### Search among crystals that contain gallium for a target minimum direct gap

A crystal with a minimum direct gap of 2.746 eV, within 0.100 eV, is sought among 14 crystals that contain gallium. One candidate at a time is calculated with revPBE in SIESTA 5.4.2. For each candidate, the mean nearest-neighbour distance has been calculated before. These values are summarised in the table that follows.

| candidate | mean nearest-neighbour distance (Å) |
|---|---|
| GaAl3N4 (P-43m) | 1.922 |
| Sc3GaN4 (P-6m2) | 2.127 |
| GaBP2 (P-4m2) | 2.142 |
| GaAlN2 (P3m1) | 1.931 |
| AlGaIn4N6 (Cm) | 2.069 |
| ScGa3O6 (R3) | 1.987 |
| AlGaIn2N4 (P3m1) | 2.009 |
| Sc3GaN4 (P-43m) | 2.075 |
| GaN (wurtzite) | 1.986 |
| AlGaIn2O6 (R3) | 1.995 |
| Ga2InP3 (R3) | 2.446 |
| ScGaN2 (P3m1) | 2.025 |
| GaInO3 (R32) | 2.080 |
| LuGa3O6 (R3) | 2.003 |

For crystals that contain gallium, earlier results link the mean nearest-neighbour distance to the minimum direct gap. Those with a larger mean nearest-neighbour distance mostly have a smaller minimum direct gap. The search makes use of this trend.

The search starts with Ga2InP3, which gives 0.765 eV. The value lies below the target. The next choice is GaBP2, with a smaller mean nearest-neighbour distance of 2.142 Å. It gives 0.871 eV. Too low a result calls for a smaller mean nearest-neighbour distance. The candidate GaAl3N4, at 1.922 Å, gives 3.386 eV. A straight line through the last two results puts the target at a mean nearest-neighbour distance of about 1.978 Å. Of the remaining candidates, GaN comes nearest, with 1.986 Å. It gives 1.651 eV. From a straight line through the last two results, the target lies at a mean nearest-neighbour distance of about 1.946 Å. The next candidate is GaAlN2, with 1.931 Å. Its result is 2.718 eV. The search ends with GaAlN2, whose value of 2.718 eV meets the target. This required five runs.